Finding the biaxial strain in the (001) plane that gives Al7CuRu8 (I4/mmm) the wanted density

Goal: find the biaxial strain in the (001) plane at which Al7CuRu8 (I4/mmm) has a density of 8.35 g/cm³, give or take 0.01 g/cm³. Method: r2SCAN in VASP 6.6.1. The settings we could run are 0, +0.5, +1 and +1.5 %. Nothing in between was computed.

At +0.5 % the result is 8.30 g/cm³.

The value so far is too low. Since stretching a crystal usually lowers its density, the next run goes to 0 %, which gives 8.35 g/cm³. That meets the target of 8.35 g/cm³ within the tolerance. The search is finished.